Which of 8 crystals that contain copper has a Young's modulus of 193 GPa, within 5 GPa? We calculate the Young's modulus with PET-OMat-S in UPET 0.3.1, one candidate after another. The table below collects the volume per atom of every candidate from earlier calculations.

```
candidate   structure  volume per atom (Å³)
CoNi4Cu2Pt       P3m1                11.882
Cu3SbP           Pmm2                17.157
NaCuS          P4/nmm                16.898
CuRhSbAs         P3m1                18.227
Al8CoCuRu2     P4/mmm                16.427
Ti2CuPt        P4/mmm                15.186
In2NiCu4Ag         Pm                14.800
CuCl         wurtzite                19.709
```

Among crystals that contain copper, a larger volume per atom mostly goes with a lower Young's modulus, according to earlier results. The search uses this to pick the next candidate.

Our first calculation, for CuCl, gives a Young's modulus of 30 GPa. To bring the result up, we take a crystal with a smaller volume per atom, namely CoNi4Cu2Pt at 11.882 Å³. Its result is 194 GPa. With this value within the tolerance, the search has found its crystal after two runs.